Using PET-MAD-S 1.6 in UPET, the bulk modulus is calculated for candidates from 13 crystals that contain ruthenium in turn until one lies within 4.00 GPa of 138.58 GPa.

Earlier calculations give the volume per atom for every candidate, as shown in the following table.

```json
[
  {"candidate": "TaAlRu2 (P4/mmm)", "volume per atom (Å³)": 14.6},
  {"candidate": "Al6CuRu2 (C2/m)", "volume per atom (Å³)": 13.8},
  {"candidate": "NbAlRu2 (Heusler)", "volume per atom (Å³)": 14.6},
  {"candidate": "RuSiGe (P4/nmm)", "volume per atom (Å³)": 15.1},
  {"candidate": "Ga4Ru3 (C2/m)", "volume per atom (Å³)": 16.3},
  {"candidate": "RuSb2 (Pnnm)", "volume per atom (Å³)": 21.6},
  {"candidate": "RuWP2 (Pmn2_1)", "volume per atom (Å³)": 14.0},
  {"candidate": "TiCrRu2O8 (P2/m)", "volume per atom (Å³)": 10.1},
  {"candidate": "Al8Cu3Ru (C222)", "volume per atom (Å³)": 14.9},
  {"candidate": "Ru4SiGe3 (R3)", "volume per atom (Å³)": 14.1},
  {"candidate": "RuGe2 (I4/mcm)", "volume per atom (Å³)": 15.4},
  {"candidate": "TiAlAgRu (I-4m2)", "volume per atom (Å³)": 15.1},
  {"candidate": "LaRuC (P4/nmm)", "volume per atom (Å³)": 19.3}
]
```

The candidates are crystals that contain ruthenium. For such crystals that contain ruthenium, earlier results link a larger volume per atom with a lower bulk modulus in most cases. The choice relies on this link.

1. Starting with NbAlRu2, the result is 211.05 GPa.
2. Above target. Next is LaRuC, chosen for its larger volume per atom (19.3 Å³), with the result 97.13 GPa.
3. Fitting a straight line to the last two points gives a target volume per atom near 17.6 Å³. Ga4Ru3, with 16.3 Å³, is the nearest candidate left and gives 118.82 GPa.
4. Since the value is below the target, a crystal with a smaller volume per atom is chosen next. This is RuSiGe (15.1 Å³), which gives 139.90 GPa.

This crystal meets the target, which ends the search.